**Tuning the lattice parameter c of ZnS (P6_3mc) by pressure**

The question is at which pressure the lattice parameter c of ZnS (P6_3mc) reaches 18.5503 Å, within 0.0200 Å. Calculations with MACE-MPA-0 in MACE answer it. The permitted settings are 0, 1.5, 3 and 4.5 GPa. Runs at other settings are not possible.

A first calculation at 1.5 GPa yields 18.7626 Å. It is known that pressure usually shortens the lattice parameters. The value reached so far is too high. The next run therefore uses 3 GPa. Its result is 18.6474 Å. Drawing a straight line through the last two results gives about 4.3 GPa. The closest setting available is 4.5 GPa. It yields 18.5435 Å. This lies within the tolerance, and the search ends.